The task is to find the pressure at which HfO2 (fluorite) has a volume per atom of 10.57 Å³, allowing a deviation of 0.02 Å³. To do so, we perform calculations with PBE in VASP. Only the settings 0, 4, 8 and 12 GPa are available for the calculations.

Our starting point is 0 GPa, which gives 10.88 Å³. The current value is too high. From physics we expect the following: pressure lowers the volume per atom. Following this, we continue with 4 GPa and obtain 10.71 Å³. If we draw a straight line through the last two runs, it meets the target at roughly 7.3 GPa. We therefore take the nearest available setting, 8 GPa, and obtain 10.56 Å³. The value agrees with the target of 10.57 Å³ within the tolerance, which concludes the search after three runs.